Among 11 crystals that contain cadmium, we want one whose effective hole mass is 0.31 mₑ, within 0.01 mₑ. The effective hole mass comes from revPBE+D3 calculations in SIESTA, one crystal at a time.

The table below shows the band gap for each candidate. These values come from earlier calculations.

```
candidate	band gap (eV)
ZnBe2CdTe4 (Cm)	2.1
ZnBe2CdTeSe3 (Cm)	2.0
ZnCd2Hg2S5 (Imm2)	0.8
Zn2CdTe3 (C222_1)	1.2
ZnBe2CdTe3Se (Cm)	1.9
Mg3Cd4HgSe8 (Pm)	1.2
Cd3HgTe3S (Ima2)	0.5
MgCd2Te2Se (P3m1)	0.7
Cd3HgTe3S (Imm2)	0.5
Mg6ZnCdS8 (Cmmm)	1.2
ZnBe2CdSe4 (Cm)	2.2
```

We use a trend from earlier results. In crystals that contain cadmium, a larger band gap usually comes with a larger effective hole mass. Candidate 1 is Cd3HgTe3S (Ima2). We get an effective hole mass of 0.23 mₑ. This is too low. So we pick a crystal with a larger band gap: Zn2CdTe3, with 1.2 eV. It gives 0.20 mₑ. Zn2CdTe3 gives a result further from the target. This contradicts the rule of thumb. Other things besides the band gap matter. We keep searching. Since the result is too low, the next candidate should have a larger band gap. We choose ZnBe2CdTe3Se, with 1.9 eV, and obtain 0.28 mₑ. A straight line through the last two results puts the target at a band gap of about 2.2 eV. Of the crystals left, ZnBe2CdSe4 comes nearest, with 2.2 eV. It gives 0.38 mₑ. From the last two points, a straight line suggests a band gap near 2.0 eV. We take ZnBe2CdTeSe3, which has 2.0 eV. The result is 0.31 mₑ. So this crystal is the one we wanted. We stop.